For SiGeO4 (Cmmm), we seek the biaxial strain in the (001) plane at which the band gap equals 2.786 eV within 0.020 eV, using PBE calculations in VASP. For reference, the available settings are -1.5, -0.75, 0, +0.75 and +1.5 %, and no others.

At 0 %, the first calculation yields 2.696 eV. With the value too low and only one point so far, we add a run at +0.75 %, which gives 2.613 eV.

A straight line through the last two runs reaches the target at about -0.81 %. The nearest available setting is -0.75 %, which gives 2.788 eV. With this, the target of 2.786 eV is reached within the tolerance, and no further runs are needed.